In this section, 12 crystals with the bcc structure were searched for one with a shear modulus of 80.87 GPa to within 5.00 GPa. The runs were made one after another with PET-OMat-S in UPET.

The mean nearest-neighbour distance of each candidate was known from earlier calculations and is listed in the following table.

| candidate | mean nearest-neighbour distance (Å) |
|---|---|
| K | 4.56 |
| Na | 3.63 |
| V | 2.59 |
| Li | 2.97 |
| Sb | 3.28 |
| Fe | 2.45 |
| W | 2.76 |
| Cr | 2.47 |
| Ta | 2.87 |
| Tl | 3.44 |
| Mo | 2.74 |
| Sr | 4.12 |

In choosing among the candidates, use was made of earlier results for crystals with the bcc structure: those with a larger mean nearest-neighbour distance had mostly shown a lower shear modulus. A first calculation, for Li, gave a shear modulus of 3.77 GPa. This was too low, so a crystal with a smaller mean nearest-neighbour distance was taken next: Fe, whose mean nearest-neighbour distance was 2.45 Å. It gave 81.40 GPa. This crystal matched the target, and the search was complete after two runs.